Minimum optical phonon frequency across crystals of space group P3m1: finding a suitable candidate

Using PBE in Quantum ESPRESSO, we calculate the minimum optical phonon frequency of 14 crystals of space group P3m1 one by one until we find a value within 4.00 cm⁻¹ of 132.83 cm⁻¹.

Previous calculations provide the volume per atom for every candidate:

```
candidate  volume per atom (Å³)
ZnGeN2                     11.9
MgZnCdTe3                  33.4
ZnHgS2                     23.4
ScCuTe2                    26.4
GaInAsN                    19.6
GaAl3N4                    10.9
Cd2AsCl                    31.2
AuSbTeSe                   26.3
Mg2PBr                     23.4
Mg3HgS4                    24.0
Si5SnC6                    11.4
MgGeN2                     12.3
CdSiSbN                    21.7
Al2GaP2N                   17.6
```

Earlier results for crystals of space group P3m1 show that those with a larger volume per atom mostly have a lower minimum optical phonon frequency. We use this to guide the choice of the next candidate.

1. Starting with ZnHgS2, we obtain 38.15 cm⁻¹.
2. Since the value is too low, the next choice is GaAl3N4, whose volume per atom of 10.9 Å³ is smaller. It yields 130.76 cm⁻¹.

That result is within the tolerance, so this crystal is the one sought.